### Search among films that contain oxygen for a target electron affinity

To identify which of 13 films that contain oxygen had an electron affinity of 4.36 eV within 0.10 eV, the candidates were calculated individually with optB88-vdW in CP2K 2026.2. Values of the band gap for each candidate were available from earlier calculations and are listed in the following table.

```
candidate,crystal structure,film,band gap (eV)
Ta2O5(110),Cmmm,11.1 Å,2.4
LaCO(010),C2/m,4.0 Å,3.6
ZrTiO4(010),P2_12_12,12.8 Å,2.7
Y6Sc3Al3S4O14(11-20),–,"8 Å, S at the surface",3.0
HfO2(001),P2_1/c,10.3 Å,3.7
Ge5Se2O8(001),–,"9 Å, Se at the surface",1.1
LiNbO3(0001),R-3,4.7 Å,4.0
CdO(110),zinc blende,7.3 Å,0.6
TiO2(100),I4_1/amd,3.8 Å,2.6
ZrO2(100),P4_2/nmc,7.2 Å,3.4
Y6Sc3Al3Se4O14(11-20),–,"8 Å, Se at the surface",2.4
Hf3Sn3S4O8(010),–,"7 Å, S at the surface",1.2
GeO2(0001),P3_221,7.7 Å,2.6
```

Earlier results for films that contain oxygen showed that those with a larger band gap mostly had a smaller electron affinity, and this guided the choice of candidates. Starting with ZrO2(100), the calculation gave 2.92 eV. Being too low, the result led to the choice of Ta2O5(110), a crystal with a smaller band gap of 2.4 eV, which yielded 4.30 eV. This crystal satisfied the requirement of 4.36 eV, and the search closed after two runs.